### Screening crystals that contain aluminium for a target band gap

Which of 12 crystals that contain aluminium reaches a band gap of 3.597 eV, within 0.200 eV? r2SCAN+D4 calculations in VASP 6.6.1 test one candidate at a time. All crystal structures had been relaxed with another method, PBEsol, before these runs. Each candidate's mean atomic mass is known beforehand and listed below.

<table>
<tr><th>candidate</th><th>mean atomic mass (u)</th></tr>
<tr><td>Al4AsP3 (R3m)</td><td>34</td></tr>
<tr><td>BaAlBO3F2 (P-62c)</td><td>33</td></tr>
<tr><td>RbAlO2 (Fd-3m)</td><td>36</td></tr>
<tr><td>GaAlN2 (P3m1)</td><td>31</td></tr>
<tr><td>AlGaO3 (Pnma)</td><td>29</td></tr>
<tr><td>Al2In3P5 (I-4m2)</td><td>55</td></tr>
<tr><td>LaAlO3 (cubic perovskite)</td><td>43</td></tr>
<tr><td>AlGa2InO6 (R3)</td><td>38</td></tr>
<tr><td>Al2GaInSb4 (Pmm2)</td><td>91</td></tr>
<tr><td>AlGaIn2O6 (R3)</td><td>42</td></tr>
<tr><td>InAlSb2 (P4/mmm)</td><td>96</td></tr>
<tr><td>AlIn3Sb4 (Pm-3m)</td><td>107</td></tr>
</table>

The choice is guided by earlier results for crystals that contain aluminium: a higher mean atomic mass has mostly come with a smaller band gap. First up is GaAlN2, at 3.383 eV. The result is too low. Next comes AlGaO3, whose mean atomic mass is lower (29 u). It gives 3.494 eV. That matches the target of 3.597 eV, so this is the crystal sought, found after two runs.